This search asks which biaxial strain in the (11-20) plane gives Ti8C5 (R-3m) a volume per atom of 12.540 Å³, to within 0.020 Å³. Each step is a PET-OMat-S calculation in UPET. Only the settings -1, -0.5, 0, +0.5 and +1 % are available for calculation.

Starting at 0 %, we get 12.439 Å³.

The current value is too low. It is known that stretching a crystal usually gives it more volume, so the search shifts to +0.5 % and finds 12.533 Å³.

That meets the target of 12.540 Å³ within the tolerance, so no further runs are needed.